The formation energy is to be calculated with vdW-DF-C09 in SIESTA 5.4.2, one crystal at a time, until one of 8 crystals of space group P1 is found with a value of -2.89 eV/atom, within 0.10 eV/atom.

Earlier calculations give the volume per atom for every candidate, as the following table shows.

\begin{tabular}{lr}
\hline
candidate & volume per atom (Å³) \\
\hline
GeSnS2 & 22.1 \\
Li2ZnGeTe2Se2 & 26.6 \\
ZnAg2GeTe2Se2 & 26.6 \\
Si4Ge4SnPb3 & 26.9 \\
SrCa3Zn2W2O12 & 11.8 \\
Si4Ge4Sn3Pb & 26.4 \\
ZnCu2GeTe2Se2 & 24.9 \\
Sr3CaZn2W2O12 & 12.3 \\
\hline
\end{tabular}

For crystals of space group P1, earlier results suggest that the volume per atom and the formation energy mostly rise together. Candidates with a larger volume per atom are therefore expected to have a higher formation energy. Candidate 1 is GeSnS2, giving -0.65 eV/atom. The value is too high, so the search turns to a smaller volume per atom: SrCa3Zn2W2O12, at 11.8 Å³, gives -2.89 eV/atom. That is within the tolerance, so this is the crystal the search was meant to find.